At what share of Si replaced by Hf does Si2GeSnO8 (Imm2) have a lattice parameter c of 5.727 Å, to within 0.030 Å? I find out with calculations in the unnamed code, using PBEsol. For this question I am restricted to runs at 0, 25, 50, 75 and 100 %.

Beginning with 75 %, I get 6.168 Å.

That is too high, and one run does not show which way to go, so I make a second run at 25 %. It gives 5.893 Å.

The direction was right but the step too short. At 0 %, further on, the result is 5.748 Å.

With this value inside the tolerance, the search is complete after three runs.